### Finding the pressure that gives RuO4 (C2/c) a chosen lattice parameter a

Calculations with rev-vdW-DF2 in VASP 6.6.1 are used to find out at which pressure the lattice parameter a of RuO4 (C2/c) equals 8.78 Å, within 0.03 Å. Only the following settings are available for runs: 0, 2, 4 and 6 GPa.

At 0 GPa, the starting point, the result is 9.27 Å. Our current result is too high. We know that pressure usually shortens the lattice parameters, and this tells us to move to 2 GPa. There the value is 8.97 Å. Drawing a straight line through the last two results, we expect the target near 3.3 GPa. We run at 4 GPa, the closest setting available, and obtain 8.80 Å. Since this is within the tolerance, the search is finished after three runs.

For reference, all runs are collected in the following table in the order they were made.

```
pressure (GPa)  a (Å)
0                9.27
2                8.97
4                8.80
```